Matching a target maximum zone-centre phonon frequency without LO shift among crystals of space group P4/mmm

Target: a maximum zone-centre phonon frequency without LO shift of 548.62 cm⁻¹, within 20.00 cm⁻¹. Candidates: 14 crystals of space group P4/mmm. Method: SevenNet-l3i5 in SevenNet, one calculation per candidate.

Here is the bulk modulus for each candidate, taken from earlier calculations.

```
candidate   bulk modulus (GPa)
NaEuZn2                     20
Ca2TiVO6                   172
TiVCN                      296
SrNb2PbO6                  162
TaAl2Cu                    148
LaAl2BiO6                  205
BaSrIr2O6                  168
Ba3HfSn2O9                 146
MnFeNi6                    177
Mg2SnPBr3                   52
LiCuI2                      34
V2ZnAl                     164
KCeRu2O6                   194
CsPbBrCl2                   19
```

Previous results for crystals of space group P4/mmm point to a simple pattern. Where the bulk modulus is higher, the maximum zone-centre phonon frequency without LO shift is mostly higher as well, and the search follows that.

The search opens with Ca2TiVO6, and the result is 673.16 cm⁻¹.

Above target. Next is TaAl2Cu, chosen for its lower bulk modulus (148 GPa), and it gives 365.98 cm⁻¹.

Joining the last two results with a straight line suggests a bulk modulus near 162 GPa. Among those left, SrNb2PbO6 is nearest with 162 GPa. It comes out at 561.07 cm⁻¹.

This is the crystal we were looking for, found after three runs.